### Search over biaxial strain in the (11-20) plane for a specified volume per atom of Zn2TeSe (P3m1)

We require the biaxial strain in the (11-20) plane that brings the volume per atom of Zn2TeSe (P3m1) to 25.015 Å³ (tolerance 0.020 Å³). Runs were made with VASP at the PBEsol level. For this study, calculations are possible at -1.5, -1, -0.5 and 0 % and at no other setting.

At 0 % the result is 25.158 Å³. The value so far is too high. Since stretching a crystal usually gives it more volume, the next setting is −0.5 %, on the side this indicates. It gives 25.010 Å³. That lies within tolerance, and no further runs are needed. For exactly 25.015 Å³, interpolation between the runs gives a setting of about −0.483 %.